For MgZn4O5 (I-4m2), the question is which biaxial strain in the (110) plane gives a band gap of 0.939 eV, with a tolerance of 0.007 eV. The runs use PBEsol in VASP. Calculations are available only at 0, +1, +2 and +3 %.

The first run, at 0 %, gives 0.994 eV.
The search began at the end of the range of settings, where the result came out too high. This leaves settings on one side only. With +2 % the calculation gives 0.893 eV.
Drawing a straight line through the last two results puts the target near +1.1 %. The run is made at +1 %, the nearest available setting, and gives 0.940 eV.
The result is within the tolerance, and with that the search is complete after three runs.